We calculate the ionisation energy of 12 films that contain indium one by one with PBEsol in VASP until one lands within 0.040 eV of 4.747 eV. Earlier calculations give the mean nearest-neighbour distance of each candidate, as listed below.

```
candidate            crystal structure                    film  mean nearest-neighbour distance (Å)
AlIn2Sb3(11-20)                   P3m1                   6.8 Å                               2.7446
Hf2In2O7(010)                     C2/m                   4.5 Å                               1.9790
GaIn2As2P(010)                    Imm2                   8.3 Å                               2.5034
InAgO2(11-20)                     R-3m                   9.9 Å                               2.0675
Ga2In3Sb2As3(11-20)                R3m                   4.3 Å                               2.5446
AlGa2In2P5(010)                   Imm2                   7.9 Å                               2.3810
Al3InBi3As(010)                     Cm                  11.1 Å                               2.6248
GaInTeS(100)                    Pmn2_1                   6.1 Å                               2.5169
AlIn4Sb5(100)                     Imm2                   9.1 Å                               2.7561
InAlN2(010)                     Pna2_1                  10.0 Å                               1.9181
GaInAsP(11-20)                       –  8 Å, As at the surface                               2.4209
AlIn2Cu3O6(100)                   C2/m                  15.2 Å                               1.8868
```

The choice draws on earlier results for films that contain indium: where the mean nearest-neighbour distance is larger, the ionisation energy is mostly lower.

The first calculation, for AlIn4Sb5(100), returns an ionisation energy of 4.652 eV. That is too low, so the next candidate has a smaller mean nearest-neighbour distance: AlIn2Sb3(11-20), at 2.7446 Å. It gives 4.738 eV. This crystal satisfies the target of 4.747 eV within the tolerance, and the search closes after two runs.